# Finding the biaxial strain in the (001) plane that gives La2Co3 (Cmce) a specified strain normal to the plane

This problem asks for the biaxial strain in the (001) plane that brings the strain normal to the plane of La2Co3 (Cmce) to 1.47 %, within 0.30 %. Each run is a PBEsol calculation in Quantum ESPRESSO. Calculations can be carried out only at the following settings: -2, -1, +1 and +2 %.

The initial calculation at +2 % yields −3.60 %.

With the value too low, the choice of the next setting follows from physics: a crystal that is stretched in a plane usually gets thinner across it. The run at +1 % gives −1.80 %.

Drawing a straight line through the last two points puts the target near −0.8 %. The next run is therefore made at −1 %, the nearest available setting, and gives 1.62 %.

The target is thus met within the tolerance, and the search concludes after three runs.